Problem: for LiBr (wurtzite), which pressure brings the lattice parameter c to 6.4301 Å within 0.0300 Å? Each trial is an optB88-vdW calculation in SIESTA. The search is restricted to 0, 1.5, 3 and 4.5 GPa, since no other settings can be run.

Run 1, at 0 GPa, gives 6.7572 Å. With the value too high and given that pressure usually shortens the lattice parameters, the search moves to 1.5 GPa. Result: 6.5889 Å. Drawing a straight line through the last two points puts the target near 2.9 GPa. We run the nearest setting, 3 GPa, and get 6.4382 Å. This lies within the tolerance, so the search ends after three runs.